On the choice of pressure that gives Mg5ZnO6 (P31m) a desired lattice parameter c

This section follows a search for the pressure that gives Mg5ZnO6 (P31m) a lattice parameter c of 4.49 Å, within 0.20 Å, the lattice parameter c being calculated with rigid-ion Morse in LAMMPS. The calculations, however, can be carried out only at the settings 0, 10, 15 and 20 GPa, and the answer must therefore be sought among these values.

We begin at 15 GPa, where the calculation gives 4.11 Å. It is known that pressure usually shortens the lattice parameters. With the current value too low, this fixes the side on which the search must continue, and the run with 0 GPa returned 5.09 Å. On a linear estimate based on the last two runs the target lies at roughly 9.2 GPa. Of the settings available, 10 GPa comes closest, and there the result is 4.15 Å. The search therefore stops here. The target value 4.49 Å lies between the results for the adjacent settings 0 GPa and 10 GPa, but both miss it by more than the tolerance allows. The better of the two is 10 GPa, with 4.15 Å, while a straight line through both results meets the target at approximately 6.4 GPa.